Picking a crystal by its minimum direct gap: a look at crystals of space group C2/c

Which of 10 crystals of space group C2/c has a minimum direct gap of 1.4 eV, within 0.1 eV? To find out, we calculate the minimum direct gap with PBE in VASP 6.6.1, one candidate at a time. We can start from earlier results, which give the following values of volume per atom for the candidates.

```json
[
  {"candidate": "Ag3PO4", "volume per atom (Å³)": 14.458},
  {"candidate": "YNbO4", "volume per atom (Å³)": 12.575},
  {"candidate": "Cu2Te", "volume per atom (Å³)": 24.920},
  {"candidate": "Ag2PdP2O7", "volume per atom (Å³)": 14.439},
  {"candidate": "KCrS2", "volume per atom (Å³)": 25.728},
  {"candidate": "PdP2", "volume per atom (Å³)": 17.099},
  {"candidate": "Li5ZrP3", "volume per atom (Å³)": 17.854},
  {"candidate": "CdP2O6", "volume per atom (Å³)": 13.553},
  {"candidate": "LiTaO3", "volume per atom (Å³)": 12.399},
  {"candidate": "Ta2O5", "volume per atom (Å³)": 12.414}
]
```

For crystals of space group C2/c, earlier results show that volume per atom and minimum direct gap tend to move in opposite directions: a larger volume per atom mostly means a smaller minimum direct gap. We use this to pick the next candidate.

1. We start with Ag3PO4, which comes out at 0.9 eV.
2. Since the value falls short, we look for a smaller volume per atom and choose LiTaO3, with 12.399 Å³. Its result is 4.2 eV.
3. The linear estimate from the last two results is a volume per atom of about 14.146 Å³. That makes Ag2PdP2O7, with 14.439 Å³, the nearest remaining match, and it gives 1.2 eV.
4. A linear estimate from the last two results points to a volume per atom near 14.303 Å³. Of those still untested, CdP2O6 is closest at 13.553 Å³, and it comes out at 3.9 eV.

Here the search runs out of options. The results and the rule behind the search agree that the volume per atom should lie between 13.553 Å³ and 14.439 Å³, and no candidate we have not yet tried comes within those bounds. For comparison, Ag2PdP2O7 got closest, at 1.2 eV.